### Which of the crystals that contain aluminium has the effective hole mass I need

This page records a search among 12 crystals that contain aluminium for an effective hole mass of 0.422 mₑ (tolerance 0.020 mₑ). Calculations were done one by one with LDA in CP2K 2026.2. Earlier calculations already give the band gap for all candidates. Here they are:

| candidate | band gap (eV) |
|---|---|
| Al4BiSb3 (Pmm2) | 0.996 |
| Al2GaN3 (Immm) | 2.538 |
| Al6AsP5 (Pmm2) | 1.253 |
| AlInTeSe (P3m1) | 0.362 |
| AlGa2AsP2 (I-4m2) | 1.350 |
| AlGaIn2S6 (R3) | 0.863 |
| AlGaBN3 (P3m1) | 2.780 |
| Sc2Al2GaSb5 (Imm2) | 0.721 |
| Al4TeSeS2 (Pm) | 1.504 |
| AlGa2InAs4 (Pm) | 0.477 |
| AlGaInP3 (Imm2) | 1.402 |
| Al2InF9 (P4/mmm) | 4.197 |

For crystals that contain aluminium, earlier results point to a pattern: a larger band gap usually comes with a larger effective hole mass. That is what I went by here.

The search starts at AlGaBN3, whose effective hole mass is 0.581 mₑ.

Too high. I moved to Al2GaN3, whose band gap is smaller at 2.538 eV, and got 0.686 mₑ.

For Al2GaN3 the value went the wrong way despite its band gap. The rule of thumb does not hold every time, and I carried on. Since the result is above the target, I picked Al4TeSeS2, with a smaller band gap of 1.504 eV. Its result is 0.741 mₑ.

The result for Al4TeSeS2 moved away from the target, against the rule of thumb, so band gap is not all that counts. I continued the search. To bring the value down I chose Al4BiSb3, with a smaller band gap (0.996 eV). It gives 0.154 mₑ.

By a straight line through the two latest results, the target lies near a band gap of 1.228 eV. So next is Al6AsP5, at 1.253 eV: 0.423 mₑ.

This crystal fits the target within the tolerance, and I stopped the search after five runs.